The question is at which pressure the Fermi velocity of FeCoAgPb (F-43m) reaches 3.0 ×10⁵ m/s, within 0.1 ×10⁵ m/s. Calculations with PBEsol in SIESTA answer it. Before these calculations, all structures were relaxed with PBE. Runs are possible only at the following settings: 0, 3, 6 and 12 GPa.

The first run is made at 0 GPa. It gives 2.8 ×10⁵ m/s. Run 1 used the outermost setting. The value was below the target. Settings past this end do not exist. The search therefore continues inward with 6 GPa. This run gives 3.3 ×10⁵ m/s. A straight line through the last two runs reaches the target at about 2.4 GPa. The nearest available setting is 3 GPa. It gives 3.0 ×10⁵ m/s. The condition is fulfilled. No further runs are needed.

The table that follows records each run of the procedure above in its order of execution.

| pressure (GPa) | mean Fermi velocity (×10⁵ m/s) |
|---|---|
| 0 | 2.8 |
| 6 | 3.3 |
| 3 | 3.0 |